Calculations with PBE in Quantum ESPRESSO are used to find the biaxial strain in the (001) plane at which BaSe (rock salt) has a density of 4.730 g/cm³, to within 0.009 g/cm³. Calculations are available for -0.75, 0, +0.75 and +1.5 % only.

The search is started at 0 %, which gives 4.851 g/cm³. So far the value is too high. +1.5 % is tried next, since stretching a crystal usually lowers its density. It gives 4.731 g/cm³. With this, the tolerance is satisfied. In total, two runs were made.